The target was a lattice parameter c of 7.86 Å for CaIrS2O (Cmcm), with a tolerance of 0.01 Å, and the setting to find was the pressure. All runs used r2SCAN in VASP. The set of settings open to calculation was 0, 2.5, 5, 7.5 and 10 GPa, and nothing else.

I started at 5 GPa, which gave 7.92 Å. Since pressure usually shortens the lattice parameters and the current value was too high, the next run went to 7.5 GPa. That run gave 7.89 Å.

From a linear estimate based on the last two runs, the target lay at about 10.0 GPa. I used 10 GPa, the nearest setting available, and got 7.86 Å. That was within the tolerance of the target, so the search stopped there.

Below is the full list of runs, in the same order as they were made.

| pressure (GPa) | c (Å) |
|---|---|
| 5 | 7.92 |
| 7.5 | 7.89 |
| 10 | 7.86 |